### Screening films that contain iodine for a specified surface energy

For 12 films that contain iodine, the aim was to find one with a surface energy of 0.19 J/m², within 0.01 J/m². The surface energy was obtained one candidate at a time, with PET-OMat-S in UPET 0.3.1.

Listed below is the mean nearest-neighbour distance of each candidate, taken from earlier calculations.

```
candidate        crystal structure    film  mean nearest-neighbour distance (Å)
RbKIBr(110)                 P4/mmm  14.1 Å                               3.5045
Mg2AsI(11-20)                  R3m  11.2 Å                               2.6124
Ni2AsI(11-20)                P-6m2   5.6 Å                               2.3857
Cs2ZrI6(111)                 Fm-3m  20.0 Å                               3.1673
Na3I2Br(11-20)               P-6m2   8.6 Å                               3.0008
Hg2As3I(001)                  C2/c   4.2 Å                               2.6016
CsTlICl(110)                  P4mm  10.6 Å                               3.2121
Na5I2Cl3(100)                 C2/m   6.1 Å                               2.6881
Cs2SnI4Br2(110)               Imm2   6.9 Å                               3.0291
Na3LiI4(10-10)                R-3m   6.5 Å                               2.9047
InI(001)                      Cmcm   4.7 Å                               3.2094
Y3Si2I(11-20)                P-3m1   6.2 Å                               2.8485
```

Among films that contain iodine, earlier results indicate that the surface energy is mostly lower where the mean nearest-neighbour distance is larger. This served as a guide in the search.

A value of 1.05 J/m² was obtained for Y3Si2I(11-20), the first candidate. To bring the result down, CsTlICl(110) was taken next, as its mean nearest-neighbour distance of 3.2121 Å is larger. It gave 0.06 J/m². A linear estimate from the last two results places the target at a mean nearest-neighbour distance of about 3.1644 Å. The nearest remaining candidate is Cs2ZrI6(111), at 3.1673 Å, which gave 0.02 J/m². For Cs2ZrI6(111), the result went the wrong way, which shows that the mean nearest-neighbour distance does not decide everything. The search was continued from there. To bring the result up, Na3I2Br(11-20) was taken next, as its mean nearest-neighbour distance of 3.0008 Å is smaller. It gave 0.14 J/m². The last two results, joined by a straight line, reach the target at a mean nearest-neighbour distance of about 2.9314 Å. The candidate nearest to this, Na3LiI4(10-10) (2.9047 Å), gave 0.19 J/m². This crystal is therefore the one that was looked for, and the search was ended there.